# Selecting a crystal with a set shear modulus from crystals that contain carbon

Task: find which of 12 crystals that contain carbon has a shear modulus of 28.35 GPa, within 4.00 GPa. The shear modulus is calculated for one candidate at a time with GFN1-xTB in tblite 0.8.0.

The table lists the mean nearest-neighbour distance for each candidate, taken from earlier calculations.

```
candidate   structure  mean nearest-neighbour distance (Å)
SiC3             Imm2                                 1.64
Ge5C7            P3m1                                 1.79
HfTi3C2N2        Pmmm                                 2.11
Si5SnC6          P31m                                 1.93
Si4PbC5           R3m                                 1.94
Ge9Sn2C            Cm                                 2.34
Si5Ge3SnC3       P3m1                                 2.11
Si5SnC6            R3                                 1.93
TiVC2           Fd-3m                                 2.08
Ge3C              R3m                                 2.17
Ti2VCN2          C2/m                                 2.01
HfTi3CN3          R3m                                 2.09
```

For crystals that contain carbon, the shear modulus is mostly lower where the mean nearest-neighbour distance is larger, according to earlier results. The next candidate is chosen on this basis.

1. The search starts with Si5SnC6 (R3), whose shear modulus comes out as 119.11 GPa.
2. This is too high, so the next candidate has a larger mean nearest-neighbour distance: Ge3C, with 2.17 Å. It gives 28.92 GPa.

The search stops here, since this crystal matches 28.35 GPa.